**Finding the biaxial strain in the (001) plane that gives Ti3WSi2Ge2 (Pm) its target volume per atom**

We want the biaxial strain in the (001) plane at which the volume per atom of Ti3WSi2Ge2 (Pm) comes to 14.998 Å³, give or take 0.040 Å³. Calculations with PET-OMat-S in UPET 0.3.1 should tell us. For this study, runs are limited to -3.6, -2.4, -1.2 and 0 %, with nothing in between.

First up is 0 %, giving 15.528 Å³. So far the result is too high. We know that stretching a crystal usually gives it more volume, so that points to −1.2 % as the next setting. It gives 15.273 Å³. A linear estimate from the last two points puts the target near −2.5 %, so we run the closest setting, −2.4 %, and get 15.016 Å³. The search ends here, since this is within the tolerance. Total: three runs.